Goal: a volume per atom of 26.983 Å³ (within 0.010 Å³) for AlInSbP (Pmm2), reached by changing the strain along [100] under uniaxial stress. Calculations were done with PBEsol in VASP. Calculations could be set up at 0, +0.75, +1.5 and +2.25 % and at no other settings.

The search began at +1.5 %. The result was 27.157 Å³. Because stretching a crystal usually gives it more volume and the last result was too high, the next setting followed directly: +0.75 %. Its run gave 27.070 Å³. The last two runs, joined by a straight line, pointed to about 0.00 %. The next run was at 0 %, the nearest available setting, and gave 26.979 Å³. The value was within the tolerance, so we stopped after three runs.